# Screening of crystals that contain zinc for a specified mean nearest-neighbour distance

To determine which of 10 crystals that contain zinc has a mean nearest-neighbour distance of 2.8053 Å (tolerance 0.0300 Å), successive PBEsol calculations were performed in the unnamed code, one candidate at a time.

For each candidate the mean atomic mass is already available, and the values are listed below.

| candidate | structure | mean atomic mass (u) |
|---|---|---|
| Zn5TeSe4 | I-4m2 | 77.0 |
| ZnCu2SnSe2S2 | Fmm2 | 66.7 |
| Zn2PHO5 | P-1 | 27.0 |
| Zn3HgS4 | Pm | 65.6 |
| ZnSn2Pb3Te6 | C2/m | 140.8 |
| MgZn5Te3Se3 | P3m1 | 80.9 |
| ZnMoN2 | P3m1 | 47.3 |
| ZnSiBi2 | I-42d | 127.9 |
| HfZn2Al | P4/mmm | 84.1 |
| Zn2AlAgS4 | I-42m | 49.2 |

For crystals that contain zinc, previous calculations indicate that those with a higher mean atomic mass mostly also have a larger mean nearest-neighbour distance, and the next candidate was chosen on this basis. MgZn5Te3Se3 was calculated first, with a mean nearest-neighbour distance of 2.5143 Å. With the result below the target, the search moved to HfZn2Al, whose mean atomic mass is higher at 84.1 u, and obtained 2.8146 Å. As the value lies within the tolerance, this is the crystal sought, found after two runs.